Finding the pressure that gives Hf3Se5S (P3m1) a chosen mean nearest-neighbour distance

The task is to find the pressure at which Hf3Se5S (P3m1) has a mean nearest-neighbour distance of 2.6235 Å, within 0.0010 Å. Calculations with PBE+D3(BJ), run in VASP, provide the answer. The available runs cover 0, 1, 2 and 4 GPa and nothing in between.

The first run, at 0 GPa, gives 2.6372 Å. The value so far is too high. Since pressure usually brings the atoms closer together, the next setting to try is 2 GPa, which gives 2.6235 Å. This lies close enough to the target to end the search.